Using PBE in VASP 6.6.1, we look for the biaxial strain in the (100) plane that brings the volume per atom of HfNbO4 (I4_1/amd) to 10.662 Å³, within 0.020 Å³. We're limited here, because the only settings available for a run are -0.75, 0, +0.75 and +1.5 %.

The first run is at +0.75 %, and it comes out at 10.770 Å³. What we have so far is too high. Physics helps here: stretching a crystal usually gives it more volume. Following that, the next setting is 0 %, and it gives 10.655 Å³. So we have hit the target of 10.662 Å³ within the tolerance, and it took two runs in total.